I searched for the pressure at which the mean nearest-neighbour distance of Si5Ge4Sn (R3m) is 2.426 Å, give or take 0.002 Å, using GFN1-xTB in tblite. Only 0, 1, 2 and 4 GPa are available as settings for these runs.

At 0 GPa, the first result was 2.462 Å. With the current value too high, and given that pressure usually brings the atoms closer together, the sensible next step was 1 GPa. It produced 2.452 Å. The last two runs, joined by a straight line, point to roughly 3.6 GPa. I used 4 GPa, the closest available, and it gave 2.426 Å. With that, the target of 2.426 Å is met within the tolerance, and the search is done.